I wanted to find the biaxial strain in the (001) plane at which CsCSN (Pnma) has a density of 3.19 g/cm³ (tolerance 0.01 g/cm³), so I ran SIESTA 5.4.2 with PBEsol at several settings. The settings available to me are -1, -0.5, 0, +0.5 and +1 %, and nothing in between.

I began with 0 %, which gave 3.15 g/cm³.

The last result was too low, and since stretching a crystal usually lowers its density, -1 % was the sensible next setting. That run gave 3.19 g/cm³.

This is close enough to 3.19 g/cm³, and the search ended with that run.